We want to find the pressure at which the change in volume per atom of Si3GeC2 (P3m1) comes to -8.82 %, to within 0.40 %, using PBEsol calculations in the unnamed plane-wave code. The calculations can be done at 5, 10, 15 and 20 GPa and at no other settings.

Our first calculation was done at 20 GPa. It gives -10.81 %. The first run already used the setting at the end of the range, and its value came out too low. Only settings on one side remain, so the next run used 10 GPa, which gave -6.16 %. Drawing a straight line through the last two results puts the target at roughly 15.7 GPa. The next run was therefore at 15 GPa, the nearest available setting, and gives -8.61 %. That meets the target of -8.82 % within the tolerance, which ends the search after three runs.